### In search of the right share of N replaced by C: the lattice parameter a of NbMoN2 (Pmm2)

Calculations with PET-OMAD-S, performed in UPET 0.3.1, are used to locate the share of N replaced by C at which NbMoN2 (Pmm2) has a lattice parameter a of 2.8308 Å, within 0.0006 Å. Calculations are available only at the following settings: 0, 6.25, 12.5 and 25 %.

The search begins at 12.5 %, where the result is 2.8289 Å. Too low, then, though one run cannot tell which way to adjust. A second run at 6.25 % produces 2.8321 Å. None of the available settings reproduces 2.8308 Å within the tolerance. The two adjacent settings 6.25 % and 12.5 % give results on either side of it. The closest is 6.25 %, at 2.8321 Å, while a straight line drawn between the two results crosses the target at approximately 8.8 %.